We determine the strain along [001] under uniaxial stress for which the volume per atom of CuAg5Sn2 (Pm) equals 18.558 Å³ within 0.010 Å³, and we do so by running PBE calculations in VASP. Our runs are limited to the settings -3.6, -2.4, -1.2 and 0 %.

The search starts at 0 %, where the result is 18.664 Å³. The current value is too high, and stretching a crystal usually gives it more volume. The next setting is therefore −1.2 %. It returns 18.599 Å³. Drawing a straight line through the last two results, we place the target at about −2.0 %. At −2.4 %, the nearest setting we can use, the result is 18.529 Å³. The search ends here without a setting that works. Between −2.4 % and −1.2 % the result crosses 18.558 Å³, but both values fall outside the tolerance. Of the two, −2.4 % comes closest with 18.529 Å³. A straight line between them hits the target at roughly −1.9 %.